Runs with PET-OMat-S in UPET are used to pin down the strain along [001] under uniaxial stress at which the maximum zone-centre phonon frequency without LO shift of SiGeO4 (Cmmm) equals 843.55 cm⁻¹, to within 0.70 cm⁻¹. Runs can only be done at -2, -1, 0, +1 and +2 %. Nothing in between is available.

A first calculation at +2 % comes out at 833.32 cm⁻¹. As the opening run used the end-most setting and the result was too low, the search can only go one way from here. 0 % gave 839.64 cm⁻¹. On a straight line through the last two results, the target would lie at about -1.2 %. The nearest setting to hand is -1 %. It gives 843.29 cm⁻¹. This meets the target of 843.55 cm⁻¹ to within the tolerance, and the search ends.

Table of runs below, listed in the order they were carried out.

\begin{tabular}{lr}
\hline
strain (\%) & max. phonon at Γ, no LO shift (cm⁻¹) \\
\hline
2 & 833.32 \\
0 & 839.64 \\
-1 & 843.29 \\
\hline
\end{tabular}